**Adjusting the pressure to obtain a chosen minimum direct gap for CdTe (zinc blende)**

At which pressure does the minimum direct gap of CdTe (zinc blende) come to 0.738 eV, within 0.020 eV? This question is answered here with PBEsol calculations in VASP. Only the settings 0, 1.5, 3 and 6 GPa were available for the runs.

A first run was made at 3 GPa and gave 0.832 eV. This value is higher than the target, and to find out which way to go a second run was made at 6 GPa, which gives 0.981 eV. Drawing a straight line through the last two results, the target would be reached at about 1.1 GPa. The closest setting available is 1.5 GPa, and it gives 0.745 eV. Since this result lies within the tolerance, the search was complete after three runs.